Calculations with LDA in Quantum ESPRESSO, made for one candidate at a time, are used to identify which of 12 crystals of space group P3m1 that contain carbon has a volume per atom of 11.50 Å³, within 0.40 Å³. Listed below is the mean atomic mass of each candidate, known before the search.

| candidate | mean atomic mass (u) |
|---|---|
| GePbC2 | 76 |
| GeSnPb2C2 | 105 |
| TiSi2C3 | 23 |
| WSi3C4 | 40 |
| Nb4CN3 | 53 |
| TiSi5C6 | 22 |
| WSiC2 | 59 |
| NbSiC2 | 36 |
| ScInCS | 51 |
| HfTiC2 | 63 |
| Nb4P3C | 60 |
| NbCrC | 52 |

Among crystals of space group P3m1 that contain carbon, a higher mean atomic mass has mostly gone with a larger volume per atom in earlier results. The choice of candidate follows this.

For the first candidate, HfTiC2, the volume per atom comes out as 12.98 Å³.

The value is above the target. Moving to a lower mean atomic mass, the search turns to NbCrC (52 u), which gives 11.44 Å³.

With this value inside the tolerance, the search is complete after two runs.